This search looks among 8 crystals of space group Pm-3m that contain cobalt for one with a net spin moment per atom of 2.20 μB, within 0.07 μB. Candidates are calculated one by one with PBEsol in Quantum ESPRESSO.

For each candidate, earlier calculations provide the mean nearest-neighbour distance. These values are given in the table.

| candidate | mean nearest-neighbour distance (Å) |
|---|---|
| GaCo3N | 1.999 |
| TiCo3N | 2.017 |
| Co3PbN | 2.092 |
| ZnCo3C | 1.993 |
| Fe15Co | 2.421 |
| VCo3N | 2.003 |
| CdCo3N | 2.050 |
| Fe8Co3Ni | 2.332 |

Among crystals of space group Pm-3m that contain cobalt, a larger mean nearest-neighbour distance mostly goes with a larger net spin moment per atom. This follows from earlier results and guides the search.

ZnCo3C is the first candidate. It gives 0.20 μB.

The result is below the target. The next choice is Fe15Co, with a larger mean nearest-neighbour distance of 2.421 Å. It gives 2.23 μB.

This is the crystal we were looking for. No more candidates are needed.